Goal: pick, from 8 crystals of space group Fm-3m, a crystal with a band gap of 1.0 eV within 0.1 eV. The band gap comes from PBEsol+U runs in Quantum ESPRESSO, one candidate at a time. For each candidate, the volume per atom is known from earlier calculations and appears in the following table.

```json
[
  {"candidate": "Rb2KCrF6", "volume per atom (Å³)": 17.2},
  {"candidate": "Ba2HfTiO6", "volume per atom (Å³)": 13.5},
  {"candidate": "Sr2YFeO6", "volume per atom (Å³)": 12.8},
  {"candidate": "Cs2KCrF6", "volume per atom (Å³)": 18.0},
  {"candidate": "Sr2TiMnO6", "volume per atom (Å³)": 11.4},
  {"candidate": "Ba2TiSnO6", "volume per atom (Å³)": 13.3},
  {"candidate": "Sr2HfTiO6", "volume per atom (Å³)": 12.8},
  {"candidate": "Ba2TiMnO6", "volume per atom (Å³)": 12.3}
]
```

Within crystals of space group Fm-3m, a larger volume per atom mostly means a larger band gap, as earlier results show. This trend steers the selection.

We start with Ba2TiSnO6, which gives 2.9 eV. To bring the value down, we pick a crystal with a smaller volume per atom, Sr2TiMnO6 at 11.4 Å³. It gives 1.0 eV. That result matches the target within the tolerance, and this crystal is the one the search looks for.